The task is to locate the share of Ag replaced by Co at which Ag (fcc) reaches a lattice parameter a of 4.084 Å, with a tolerance of 0.030 Å. Calculations were done with EAM in LAMMPS. Runs are available only at 0, 25, 50 and 100 %.

First, at 100 %: 3.549 Å. The first run used the setting at one end of the range, and its value came out too low. Only settings on one side remain, so 25 % is next. It gives 3.969 Å. On a linear estimate the target lies at about 4 %. Running at the nearest available setting, 0 %, yields 4.090 Å. This lies within tolerance of the target of 4.084 Å, and the search ends after three runs.